Screening crystals of space group P4/mmm that contain sulfur for a target density

Task: find which of 13 crystals of space group P4/mmm that contain sulfur has a density of 3.8 g/cm³, within 0.1 g/cm³. The density is calculated for one candidate at a time, with PBE in the unnamed code.

The search starts from the known mean atomic mass of each crystal, listed here.

| candidate | mean atomic mass (u) |
|---|---|
| ZrTaS3 | 73.67 |
| Sn5PbS6 | 82.76 |
| TlAgS2 | 94.09 |
| Tl2S3 | 100.99 |
| CaHfS2 | 70.67 |
| Mg5ZnS6 | 31.61 |
| TlS2 | 89.50 |
| Sn2Bi2S | 137.49 |
| BeS | 20.54 |
| ZrInS3 | 60.44 |
| ScGa5S | 60.80 |
| In4TeS | 103.16 |
| BaS | 84.70 |

Earlier results on crystals of space group P4/mmm that contain sulfur are used here. In that group, the density is mostly higher where the mean atomic mass is higher.

1. We start with TlAgS2. Result: 6.8 g/cm³.
2. The result is above target. We move to a lower mean atomic mass and pick BeS (20.54 u). Result: 2.5 g/cm³.
3. Linear estimate from the last two results: mean atomic mass near 42.78 u. Closest remaining candidate: Mg5ZnS6, at 31.61 u. Result: 3.0 g/cm³.
4. A linear estimate puts the target at about 49.32 u in mean atomic mass. The nearest candidate left is ZrInS3, with 60.44 u. Result: 3.8 g/cm³.

This is the crystal that was looked for. The search ends after four runs.